The goal is to find, among 10 crystals that contain niobium, one with an elastic constant C11 of 409.29 GPa ± 10.00 GPa. Each candidate is calculated with PET-MAD-S 1.6 in UPET. The formation energy of each candidate is known from earlier calculations:

```
candidate   structure  formation energy (eV/atom)
TiTa2NbC4         R3m                       -0.83
Zr2TiNbN4       P-6m2                       -1.77
Nb4WSi5          R-3m                       -0.10
ZrHf3Nb2N6       P3m1                       -1.69
Hf2Nb2CN3        R-3m                       -1.39
TiNbPtRu         P4mm                       -0.64
Nb2Se8I          I422                       -0.66
ZrHfNbN3         I4mm                       -1.70
Ta5NbN6         P-62m                       -1.31
TiNbRu2       Heusler                       -0.56
```

In earlier results for crystals that contain niobium, the elastic constant C11 is mostly lower where the formation energy is higher. The search relies on this within these crystals.

The first candidate is Nb2Se8I, with an elastic constant C11 of 25.32 GPa.

That is too low, so a crystal with a lower formation energy comes next: Zr2TiNbN4, with a formation energy of -1.77 eV/atom. It gives 487.78 GPa.

A straight line through the two latest results suggests a formation energy of about -1.58 eV/atom. The next run is for ZrHf3Nb2N6, at -1.69 eV/atom, and gives 364.69 GPa.

Below the target, so the search turns to a lower formation energy. ZrHfNbN3, at -1.70 eV/atom, yields 405.58 GPa.

This is the crystal the search was looking for.